# Finding the biaxial strain in its plane that sets the electron affinity of SnSe2 (single layer)

Goal: find the biaxial strain in its plane that gives SnSe2 (single layer) an electron affinity of 5.46 eV, to within 0.01 eV. Each run is a PBE calculation in CP2K. Calculations exist for -1.2, 0, +1.2 and +2.4 % and for no other settings.

The first run, at +1.2 %, gives 5.41 eV.

The result is below the target. A single run cannot tell the direction, so the next one is at -1.2 %. It gives 5.29 eV.

A straight line through the last two runs reaches the target near +2.2 %. The closest available setting is +2.4 %, which gives 5.46 eV.

That matches 5.46 eV within the tolerance, and the search is done.